### Uniaxial stress of RuSi (P2_13) as a function of strain along [111] under uniaxial stress

At what strain along [111] under uniaxial stress does the uniaxial stress of RuSi (P2_13) reach 9.432 GPa, within 1.000 GPa? Calculations with vdW-DF-cx in SIESTA 5.4.2 are used to answer this. The available settings are limited to -3, -1.5, +1.5 and +3 %.

A first calculation at +1.5 % gives 5.053 GPa.

So far the value is too low. The next setting, +3 %, is chosen on the side indicated by the fact that more stretching needs more tensile stress, and it gives 9.615 GPa.

The result lies within the tolerance, so the search stops here.

By interpolation, the setting for exactly 9.432 GPa is about +2.94 %.